For Zn2CdTeS2 (P3m1), a strain normal to the plane of 0.942 % is wanted, within 0.090 %. The biaxial strain in the (11-20) plane that gives it is found from PET-OMat-S calculations in UPET 0.3.1. Calculations can be carried out at -1, -0.5, +0.5 and +1 %, and at no other settings.

At +0.5 %, a first value of -0.449 % is obtained. -0.5 % is chosen next. The reason is that the current value is too low and a crystal that is stretched in a plane usually gets thinner across it. The run at -0.5 % gives 0.449 %. By a linear estimate, about -1.05 % is needed. This is rounded to -1 %. There, 0.933 % is obtained. The target of 0.942 % is therefore reached within the tolerance. The search stops here.

The runs are collected in the table below. They are given in the order in which they were carried out.

\begin{tabular}{lr}
\hline
strain (\%) & normal strain (\%) \\
\hline
0.5 & -0.449 \\
-0.5 & 0.449 \\
-1 & 0.933 \\
\hline
\end{tabular}